The task is to set the pressure so that the change in volume per atom of SiO2 (I4/mmm) is −4.665 %, give or take 0.300 %. We use rigid-ion Morse calculations in LAMMPS. The runs are limited to 3, 6, 9 and 12 GPa.

At 12 GPa, the first run gives −8.533 %. The search started at one end of the range, and the result was too low. That leaves only the settings on one side. I chose 6 GPa for the next run. The result was −4.640 %. That is close enough to the target of −4.665 %. The search stops here. To reach exactly −4.665 %, interpolation between the runs suggests a setting of about 6.04 GPa.